We want to find the share of Cl replaced by Br at which TiCdCl6 (single layer) has an electron affinity of 5.30 eV, with a tolerance of 0.01 eV. To do this, we run HSE03 calculations in VASP at several settings. The structures themselves come from an earlier relaxation with PBEsol, not from the method used for the properties. The available settings are 0, 16.7, 50, 83.3 and 100 %. Any answer therefore has to be one of these values.

A first run at 83.3 % returns 5.25 eV.

The value is too low so far. Since one result says nothing about the direction, we try a second setting, 50 %, and obtain 5.29 eV. This meets the target within the tolerance, and the search stops here. All together, two runs were made.